Search for a target maximum zone-centre phonon frequency without LO shift among crystals of two elements

Calculations with PBE+D3 in VASP 6.6.1 were used to find which of 11 crystals of two elements has a maximum zone-centre phonon frequency without LO shift of 165 cm⁻¹, within 10 cm⁻¹. We calculated one candidate at a time. The table below lists the mean nearest-neighbour distance of each candidate, taken from earlier calculations.

```
candidate  structure  mean nearest-neighbour distance (Å)
GeSn            Pmma                                 2.63
CdF2        fluorite                                 2.37
Mg3As2         P-3m1                                 2.66
AgF        rock salt                                 2.50
BeCl2           Ibam                                 2.03
BaS        rock salt                                 3.19
NaCl       rock salt                                 2.82
AlN        rock salt                                 2.02
BeCl2       fluorite                                 2.58
NaI        rock salt                                 3.20
KF         rock salt                                 2.69
```

For crystals of two elements, earlier results indicate that the maximum zone-centre phonon frequency without LO shift is mostly lower where the mean nearest-neighbour distance is larger. The choice of candidates follows this trend.

We started with BeCl2 (fluorite), which gave 220 cm⁻¹.

Since the value was above the target, we chose a crystal with a larger mean nearest-neighbour distance. The choice was Mg3As2, at 2.66 Å, which gave 289 cm⁻¹.

Contrary to the rule of thumb, Mg3As2 moved the result away from the target. Factors other than the mean nearest-neighbour distance must also play a part. To lower the result, the next candidate needed a larger mean nearest-neighbour distance. NaCl, with 2.82 Å, gave 156 cm⁻¹.

It is therefore the crystal that was looked for. The search required three runs.